## Finding the pressure that gives TiCu (P4/nmm) a chosen change in volume per atom

We ask at which pressure the change in volume per atom of TiCu (P4/nmm) reaches −3.8 %, within 0.1 %, and answer with r2SCAN calculations in the unnamed plane-wave code. The answer has to come from a fixed set of settings, because runs are possible only at 1.5, 3, 4.5 and 6 GPa.

We begin at 4.5 GPa, which gives −2.9 %.
The result is above the target. To find the direction, we run at 1.5 GPa as well, and obtain −1.0 %.
A straight line through the last two runs reaches the target at about 5.9 GPa. The nearest available setting is 6 GPa, which gives −3.8 %.
This is within the tolerance, so the search stops here.